Here are 9 crystals of space group Cmc2_1 that contain nitrogen. We want one whose minimum direct gap comes to 2.02 eV, within 0.20 eV. Candidates are calculated one after another with HSE06@PBE in GPAW. Before these calculations, the structures had already been relaxed with PBE. For every candidate, the mean atomic mass is already known:

\begin{tabular}{lr}
\hline
candidate & mean atomic mass (u) \\
\hline
Al2InN3 & 35 \\
Si2N2O & 20 \\
In2BN3 & 47 \\
LaTaN2F2 & 64 \\
Ga2InN3 & 49 \\
NaGe2N3 & 35 \\
LiSi2N3 & 18 \\
Al3PN2 & 23 \\
GaIn2N3 & 57 \\
\hline
\end{tabular}

Among crystals of space group Cmc2_1 that contain nitrogen, a higher mean atomic mass usually goes with a smaller minimum direct gap. The search uses this as a guide.

Starting with Al2InN3, we get 3.31 eV.

The result is too high. The next pick is In2BN3, with a higher mean atomic mass of 47 u. It returns 2.09 eV.

This crystal matches 2.02 eV closely enough. The search is over.